### Screening crystals of two elements for a target elastic constant C11

Question: which of 12 crystals of two elements reaches an elastic constant C11 of 56 GPa, to within 10 GPa? Candidates are run one after another with SevenNet-0 in SevenNet 0.13.0. Here is the volume per atom for each candidate, taken from earlier calculations.

```json
[
  {"candidate": "IrRu6", "structure": "P-3m1", "volume per atom (Å³)": 14.081},
  {"candidate": "Nb2W3", "structure": "I4/mmm", "volume per atom (Å³)": 16.939},
  {"candidate": "Al2Ni", "structure": "antifluorite", "volume per atom (Å³)": 14.861},
  {"candidate": "Ge7Pb", "structure": "P3m1", "volume per atom (Å³)": 26.328},
  {"candidate": "Li3Y", "structure": "Fm-3m", "volume per atom (Å³)": 23.672},
  {"candidate": "ZrC", "structure": "rock salt", "volume per atom (Å³)": 13.167},
  {"candidate": "ZrCo2", "structure": "cubic Laves", "volume per atom (Å³)": 13.846},
  {"candidate": "CdSe", "structure": "wurtzite", "volume per atom (Å³)": 29.973},
  {"candidate": "Co5Cu3", "structure": "R-3m", "volume per atom (Å³)": 11.391},
  {"candidate": "Cu2O", "structure": "Pn-3m", "volume per atom (Å³)": 13.082},
  {"candidate": "AlN", "structure": "rock salt", "volume per atom (Å³)": 8.389},
  {"candidate": "LiAg", "structure": "CsCl type", "volume per atom (Å³)": 16.143}
]
```

The choice is guided by earlier results for crystals of two elements, where the elastic constant C11 is mostly lower when the volume per atom is larger.

The first candidate is IrRu6, with an elastic constant C11 of 318 GPa. The result is above the target, so the next candidate should have a larger volume per atom. Ge7Pb, with 26.328 Å³, comes out at 48 GPa. That fits, so the search stops with this crystal.